This report covers a search for the strain along [010] under uniaxial stress that gives AlGaIn2O6 (Cm) a density of 6.33 g/cm³ within 0.01 g/cm³, based on LDA calculations in VASP. Calculations are restricted to the settings 0, +0.75, +1.5 and +2.25 %.

The initial calculation is made at 0 % and returns 6.40 g/cm³. The result so far is too high, and stretching a crystal usually lowers its density. On that basis the search continues with +1.5 %, which returns 6.33 g/cm³. This is within tolerance of the target, and the search ends.